For Hf2TaVSi4 (Pmmm), the mean nearest-neighbour distance depends on the pressure. The aim is a mean nearest-neighbour distance of 2.567 Å, within 0.002 Å. We calculate it with PET-MAD-S 1.6 in UPET. The choice of setting is limited. A run can be made at 0, 3, 6 and 12 GPa only.

The search starts at 12 GPa, which gives 2.538 Å.
The current value is too low. We recall that pressure usually brings the atoms closer together. This points to 3 GPa as the next setting, and the calculation gives 2.560 Å.
On a linear estimate, the target lies at about 0.1 GPa. The nearest setting we can use is 0 GPa. There the value is 2.568 Å.
The target is reached at 0 GPa, with 2.568 Å. In total, three runs were needed.